**Screening crystals of three elements by net spin moment per atom: a guide for beginners**

The task is to pick out, from 11 crystals of three elements, one that has a net spin moment per atom of 0.41 μB within 0.07 μB. We calculate the net spin moment per atom for a single candidate at a time with MS2, run in VASP. The geometry of each crystal was taken from a previous relaxation, which used PBEsol as its method.

The table below lists the density of states near the Fermi level of all candidates, taken from calculations done earlier.

<table>
<tr><th>candidate</th><th>structure</th><th>DOS within 0.2 eV of the Fermi level (states/eV per atom)</th></tr>
<tr><td>ZrCrN2</td><td>P-6m2</td><td>0.37</td></tr>
<tr><td>CoCuAg2</td><td>Pmm2</td><td>0.36</td></tr>
<tr><td>FeMoB</td><td>P-62m</td><td>0.36</td></tr>
<tr><td>Co6PdPt</td><td>P4/mmm</td><td>0.80</td></tr>
<tr><td>Dy3AlN</td><td>Pm-3m</td><td>1.67</td></tr>
<tr><td>Fe5Co4Pd</td><td>P4/mmm</td><td>0.51</td></tr>
<tr><td>TiVO4</td><td>Cmmm</td><td>0.52</td></tr>
<tr><td>FeCoNi2</td><td>Pmm2</td><td>0.40</td></tr>
<tr><td>VMnAs</td><td>P4/nmm</td><td>0.79</td></tr>
<tr><td>LaFe2Pb2</td><td>I4/mmm</td><td>0.61</td></tr>
<tr><td>MnFeCo6</td><td>P4/mmm</td><td>0.77</td></tr>
</table>

We can let earlier results guide the search. Among crystals of three elements, those with a higher density of states near the Fermi level have mostly also shown a larger net spin moment per atom.

A first calculation for FeCoNi2 gives 1.46 μB.

The result is too high. Following our rule, we turn to CoCuAg2, which has a lower density of states near the Fermi level of 0.36 states/eV per atom, and obtain 0.48 μB.

Since this result falls within the tolerance, we have found the crystal that matches 0.41 μB, after two runs.